The lattice parameter a of Ti3Se5S (single layer) was calculated with UPET at the PET-OMAD-S level for several values of the share of Ti replaced by W, until a value of 3.3213 Å was reached within 0.0070 Å. Only the settings 0, 33.3, 66.7 and 100 % could be sampled in the calculations.

The search was started at 100 %, where 3.2485 Å was found. The first run was performed at an end of the range of settings and fell short of the target. The remaining candidates therefore lay on one side only, and the calculation was repeated with 33.3 %, giving 3.3201 Å. This result agrees with the target within the tolerance, so that no further runs were required.